# Ba2TiSnO6 (Fm-3m): strain along [110] under uniaxial stress required for a given mean nearest-neighbour distance

For Ba2TiSnO6 (Fm-3m), the mean nearest-neighbour distance is to be brought to 2.148 Å, within 0.002 Å, by choice of strain along [110] under uniaxial stress. Each run is a calculation with PBEsol in SIESTA 5.4.2. Only the following settings are available for calculation: -4.5, -3, -1.5 and 0 %.

At -3 %, the first run yields 2.136 Å. The current result is too low. It is known that stretching a crystal usually moves its atoms apart. The search therefore moves to 0 %, which yields 2.163 Å. The linear estimate from the last two runs is about -1.7 %. The next run is at the nearest setting, -1.5 %, and gives 2.149 Å. The deviation from the target 2.148 Å is within the tolerance. The search ends here.